## Choice of a crystal with a prescribed minimum direct gap from crystals of space group R3m

I searched 12 crystals of space group R3m for a minimum direct gap of 3.592 eV within 0.100 eV. The minimum direct gap of each candidate was computed individually with PBE in Quantum ESPRESSO. I took the structures from an earlier relaxation with PBEsol. The mean atomic mass of each candidate is already known and is listed below.

```
candidate  mean atomic mass (u)
AlGa3Sb4                     90
Y2ScInN4                     49
Zn4PbSe5                     86
CsPbCl3                      89
Al7InP8                      34
Si3Ge5                       56
MgZnTe2                      86
AlBPN                        21
Ga3PO7                       32
YAgSeO                       73
Ga4In3P7                     60
NaHO                         13
```

Earlier results for crystals of space group R3m show that those with a higher mean atomic mass mostly have a smaller minimum direct gap, and I used this to guide the choice.

I began with MgZnTe2, which gave 1.411 eV. With the result too low, a lower mean atomic mass was called for, and Ga3PO7 (32 u) came next, giving 3.513 eV. That places the crystal within the tolerance, and the search among the candidates ended there.